The biaxial strain in the (0001) plane at which the mean nearest-neighbour distance of SiGe15 (P3m1) equals 2.489 Å within 0.001 Å is sought. Calculations are carried out with SevenNet-l3i5 in SevenNet. Calculations can be performed only at -1, 0, +1 and +2 %.

The first run is made at +1 % and gives 2.483 Å.

The next setting is +2 %, since the value so far is too low and stretching a crystal usually moves its atoms apart. The run with +2 % returns 2.489 Å. With this result inside the tolerance, the search is complete after two runs.